**Tuning the Fermi velocity of AlNi (CsCl type) through the biaxial strain in the (110) plane**

The question was what biaxial strain in the (110) plane brings the Fermi velocity of AlNi (CsCl type) to 7.359 ×10⁵ m/s, give or take 0.008 ×10⁵ m/s. I searched for the answer with PBEsol in VASP. Runs are possible only at -1.6, -0.8, 0, +0.8 and +1.6 %.

Starting at -0.8 %, I got a value of 7.436 ×10⁵ m/s. The value was above the target. Since a single run doesn't show the direction, I made a second one at 0 %, which gave 7.405 ×10⁵ m/s. Still not far enough, so I pushed on to +0.8 %, which gave 7.354 ×10⁵ m/s. This meets the target of 7.359 ×10⁵ m/s within the tolerance, and I ended the search after three runs.